To find which of 9 crystals that contain scandium reaches a Fermi velocity of 4.0 ×10⁵ m/s within 0.1 ×10⁵ m/s, we ran WC calculations in GPAW, one candidate at a time.

From earlier calculations we had the following values of mean nearest-neighbour distance for the candidates.

| candidate | structure | mean nearest-neighbour distance (Å) |
|---|---|---|
| LiSc2Rh | Heusler | 2.81 |
| ScP2 | P6/mmm | 2.53 |
| ScH2 | fluorite | 2.04 |
| MgSc | CsCl type | 3.08 |
| ScB2 | P6/mmm | 2.04 |
| ScSe | rock salt | 2.70 |
| ScC2 | P6/mmm | 1.88 |
| LiSc2Co | Heusler | 2.75 |
| ScAlAs2 | P4/mmm | 2.66 |

Earlier results for crystals that contain scandium showed that those with a larger mean nearest-neighbour distance mostly have a lower Fermi velocity. This guided the choice of candidates.

The first candidate was MgSc, and its Fermi velocity came out as 3.0 ×10⁵ m/s. This was too low, so a crystal with a smaller mean nearest-neighbour distance came next: LiSc2Rh, whose mean nearest-neighbour distance is 2.81 Å. It gave 4.0 ×10⁵ m/s. The result was within the tolerance, and the search ended with this crystal.